# Locating the strain along [001] under uniaxial stress that sets the density of Al3InAs4 (Cm)

The aim was to find the strain along [001] under uniaxial stress that brings the density of Al3InAs4 (Cm) to 4.306 g/cm³, within 0.004 g/cm³. The calculations used PBEsol in GPAW 26.7.0. The accessible settings are restricted to -2, -1, 0, +1 and +2 %.

The first run, at 0 %, gave 4.265 g/cm³. So far the result is too low. It is known that stretching a crystal usually lowers its density. The search therefore moves to −2 %. There the value is 4.305 g/cm³. This meets the tolerance. In total, the search required two runs.